The question considered here is at which pressure the lattice parameter a of Si3Ge2SnN8 (Pm) reaches 7.93 Å, to within 0.02 Å. It is answered by calculations with PET-OMat-S in UPET. It should be understood that results can be obtained solely at 0, 5, 10 and 15 GPa.

The initial run is made at 5 GPa. It gives 7.79 Å.

The next run uses 0 GPa and gives 7.92 Å. This setting was chosen because the value so far was too low, and pressure usually shortens the lattice parameters. The result is thus close enough to the target, and the search is complete after two runs.